We run MACE with MACE-MPA-0 at several values of the biaxial strain in the (010) plane until the mean nearest-neighbour distance of Co8PdRu (P2/m) lies within 0.01 Å of 2.46 Å. Runs are possible only at -3, -2, -1 and 0 %, and the search therefore stays within this set.

We start at 0 % and obtain 2.48 Å. So far the value is too high. We know that stretching a crystal usually moves its atoms apart. The next run therefore uses -1 % and returns 2.46 Å. This is close enough to the target of 2.46 Å, and the protocol ends after two runs.